Biaxial strain in the (001) plane needed for the target in-plane stress of MoB (Cmcm)

The task is to find the biaxial strain in the (001) plane giving MoB (Cmcm) an in-plane stress of -4.9 GPa, to within 1.0 GPa. Runs are done with r2SCAN in the unnamed plane-wave code. Runs are possible only at -1.6, -0.8, +0.8 and +1.6 %.

Run 1 at +0.8 % gives 4.8 GPa. The value so far is too high. Since more stretching needs more tensile stress, the next run used -1.6 %, which gave -10.6 GPa.

The last two runs, joined by a straight line, point to about -0.71 %. The nearest setting available is -0.8 %, which gives -5.1 GPa. This is close enough to the target, and the search ends after three runs.